The question is at which strain along [001] under uniaxial stress the mean nearest-neighbour distance of NaSi (C2/c) reaches 2.6698 Å, within 0.0006 Å. We answer it with PBEsol calculations in SIESTA. Keep in mind that the calculations are available at -2, -1, 0, +1 and +2 % and at no other settings.

At -1 %, the result is 2.6614 Å.

At this point the result is too low. It is known that stretching a crystal usually moves its atoms apart. Following that, the next run uses +1 %, and the value there is 2.6701 Å. That meets the target within the tolerance, which ends the search after two runs.